We ask at which biaxial strain in the (001) plane the volume per atom of Cu3Ag (Cu3Au type) reaches 13.09 Å³, within 0.02 Å³. We answer this with EAM calculations in LAMMPS. Calculations are available only at -2, -1, 0, +1 and +2 %.

The first run, at 0 %, gives 13.27 Å³. The current result is too high. It is known that stretching a crystal usually gives it more volume. This points to -1 %, which yields 13.19 Å³. A straight line through the last two runs reaches the target near -2.2 %. The nearest available setting is -2 %. It gives 13.10 Å³. This is within the tolerance, so no further run is needed.

All runs are listed below in the order in which they were made.

| strain (%) | volume per atom (Å³) |
|---|---|
| 0 | 13.27 |
| -1 | 13.19 |
| -2 | 13.10 |